**Exercise: adjusting the biaxial strain in the (0001) plane to set the density of Li6CS (P-6m2)**

The task is to find the biaxial strain in the (0001) plane at which Li6CS (P-6m2) has a density of 1.407 g/cm³, within 0.006 g/cm³. The calculations are carried out with PBEsol in VASP. The set of available settings is limited to -1.5, 0, +1.5 and +3 %.

The first calculation is made at 0 % and gives 1.490 g/cm³. Our value is too high. It is known that stretching a crystal usually lowers its density, so the search continues with +1.5 %. This gives 1.448 g/cm³.

A linear estimate from the last two runs puts the target at about +3.0 %. The nearest setting we can use is +3 %, giving 1.408 g/cm³. This is within the tolerance, so the search stops here.